**A target substitution energy among point defects in crystals that contain germanium**

This workflow searches 9 point defects in crystals that contain germanium for one whose substitution energy equals 0.9 eV to within 0.1 eV, calculating candidates one after another with PBEsol in the unnamed plane-wave code. Each candidate's change in volume per atom has been calculated before, and the table below summarizes these results.

<table>
<tr><th>candidate</th><th>crystal structure</th><th>defect</th><th>change in volume (%)</th></tr>
<tr><td>MgZnGeSnO6</td><td>R3</td><td>Al-doped, cell of 40 atoms</td><td>−0.33</td></tr>
<tr><td>Pt2Ge</td><td>P-62m</td><td>Ni-doped, cell of 27 atoms</td><td>−0.92</td></tr>
<tr><td>Si3Ge</td><td>P-4m2</td><td>P-doped, cell of 32 atoms</td><td>−0.84</td></tr>
<tr><td>MgCu2GeTe4</td><td>I-42m</td><td>Pd-doped, cell of 32 atoms</td><td>0.52</td></tr>
<tr><td>MgCoGeO4</td><td>Imma</td><td>Sn-doped, cell of 28 atoms</td><td>2.80</td></tr>
<tr><td>GeO2</td><td>P4_12_12</td><td>Sn-doped, cell of 24 atoms</td><td>3.42</td></tr>
<tr><td>Si3Ge2SnC2</td><td>P3m1</td><td>Ga-doped, cell of 32 atoms</td><td>−2.12</td></tr>
<tr><td>Sc2Ge2O7</td><td>C2/m</td><td>Ga-doped, cell of 33 atoms</td><td>0.49</td></tr>
<tr><td>Ti3Co3SiGe2</td><td>P-6</td><td>Sb-doped, cell of 27 atoms</td><td>2.02</td></tr>
</table>

Earlier results for point defects in crystals that contain germanium indicate that a larger change in volume per atom mostly goes with a higher substitution energy, and the workflow uses this to choose among the candidates.

Starting the search, Pd-doped MgCu2GeTe4 is calculated first and gives 0.2 eV. With the last result too low, Sb-doped Ti3Co3SiGe2 is chosen next for its larger change in volume per atom of 2.02 %. Its calculation gives 0.9 eV. Since the result lies within the tolerance around the target of 0.9 eV, this crystal is the one sought, and the search is complete.